r2SCAN calculations in GPAW are used to identify, among 12 crystals of space group I-4, a crystal whose effective electron mass equals 0.540 mₑ within 0.030 mₑ. One candidate is calculated at a time.

Below, the candidates are given with the band gap known from earlier calculations.

```
candidate	band gap (eV)
ZrGe5Pb4	0.375
Ga4InN5	1.558
Be2GeSnP4	1.188
AlInCu2Te4	0.950
NaIn2AgSe4	1.089
Ga4Ge2SeS	0.990
Ba2WTeO8	3.892
ZnAlGaS4	3.481
Be4HgTe5	2.167
Li2AlInTe4	2.183
Mg2SiGeAs4	1.452
CaAl2S4	4.577
```

In previous results for crystals of space group I-4, the band gap and the effective electron mass tend to rise together, so a larger band gap is taken to indicate a larger effective electron mass when candidates are selected. For AlInCu2Te4, chosen as the starting candidate, the effective electron mass is found to be 0.107 mₑ. As the result is too low, Li2AlInTe4 is calculated next, its band gap of 2.183 eV being larger. It yields 0.527 mₑ. This result is within the tolerance, so this crystal was identified as the one sought.